The task: find among 15 crystals that contain nitrogen one whose effective electron mass is 0.388 mₑ, within 0.060 mₑ. I worked through the candidates one at a time with r2SCAN+D4 in the unnamed code.

For each candidate, the band gap is known from earlier calculations. Here are the values.

| candidate | structure | band gap (eV) |
|---|---|---|
| HgH4C3NCl2 | P-1 | 3.0 |
| H4CSN2 | P2_1/c | 4.7 |
| SiBPN4 | R3 | 4.8 |
| H4NF | P6_3mc | 6.6 |
| Ca3Mg3N4 | C2 | 1.2 |
| AlN | wurtzite | 4.9 |
| GaBAsN | P-6m2 | 0.3 |
| HgH4C3Br2N | P-1 | 2.8 |
| LiH2N | I-4 | 3.9 |
| B2PN | Pmn2_1 | 0.5 |
| B3P2N | Cmc2_1 | 1.9 |
| B6P5N | P31m | 1.0 |
| B2PN | P-6m2 | 0.6 |
| B2PN | Amm2 | 1.1 |
| Zn2GaNO2 | Cmc2_1 | 1.6 |

Earlier results for crystals that contain nitrogen show that those with a larger band gap mostly have a larger effective electron mass, and I used this to guide my choice.

The first candidate is B2PN (P-6m2), and its effective electron mass comes out as 0.120 mₑ.

The result is below the target, so I picked Zn2GaNO2, whose band gap is larger at 1.6 eV. It gives 0.187 mₑ.

Fitting a straight line to the last two results suggests a band gap of about 4.6 eV. The nearest remaining candidate, H4CSN2 with 4.7 eV, gives 1.076 mₑ.

A straight line through the last two results puts the target at a band gap of about 2.3 eV. Of the remaining candidates, B3P2N comes nearest (1.9 eV), and it gives 0.357 mₑ.

That meets the target of 0.388 mₑ, so this crystal is the one.